### Searching among crystals of three elements for a chosen minimum direct gap

We look for a crystal with a minimum direct gap of 1.809 eV, within 0.100 eV, among 11 crystals of three elements, calculating one candidate after another with r2SCAN+D3(BJ) in the unnamed plane-wave code. Earlier calculations already give the volume per atom of each candidate, as the table below shows.

```
candidate,structure,volume per atom (Å³)
ZrSiO4,Cmmm,10.2
SiGeS4,I4_1/a,21.5
Ga3AlN4,Pm,11.0
NbI2O,C2,27.3
LaScO3,P-6m2,18.5
Ga3InS4,P3m1,22.6
V2Pd3S8,P-3m1,22.1
Ga2SbBr,Cm,29.1
Ba2SnO4,I4/mmm,16.3
TaBO4,I4_1/amd,8.8
GaIn2Se3,P1,27.8
```

Earlier results for crystals of three elements show that those with a larger volume per atom mostly have a smaller minimum direct gap, which helps to guide the choice.

For Ga3AlN4, the first crystal calculated, the minimum direct gap is 2.951 eV.

To bring the value down, the next choice has a larger volume per atom: LaScO3, at 18.5 Å³, giving 2.402 eV.

Joining the last two results with a straight line gives a volume per atom of about 26.6 Å³ for the target, and among the remaining crystals NbI2O (27.3 Å³) lies nearest. Its result is 1.111 eV.

A straight line through the last two points suggests a volume per atom near 22.5 Å³. Of those left, Ga3InS4 (22.6 Å³) comes closest, and yields 1.796 eV.

This crystal is the one the search set out to find.